For ZnSe (zinc blende), at which isotropic strain does the volume per atom come to 23.3 Å³ within 0.2 Å³? This is settled by PBE calculations in the unnamed code. Worth bearing in mind that runs are limited to -3, -2, -1.5, -0.5, 0, +0.5, +1, +1.5, +2.5 and +3 %.

First run at +2.5 %: 25.4 Å³.
Current result too high. Physically, a stretched lattice has more volume per atom. That points towards -0.5 %, which returns 23.2 Å³.
That meets the target: -0.5 %, with 23.2 Å³, after two runs in all.
Between the runs, an interpolation puts the exact value of 23.3 Å³ at about -0.364 %.